At what biaxial strain in the (001) plane would the volume per atom of BaAu2PbO4 (C2/m) reach 19.926 Å³, within 0.030 Å³? Calculations with PBE in the unnamed plane-wave code were used to find out. Only a fixed set of settings was available for the simulations: -1.5, -0.75, 0, +0.75 and +1.5 %.

The first run, at 0 %, gave 20.224 Å³. The value so far was too high. Since stretching a crystal usually gives it more volume, the next run used −1.5 %, which gave 19.913 Å³. With that, the target of 19.926 Å³ was met, and the search stopped.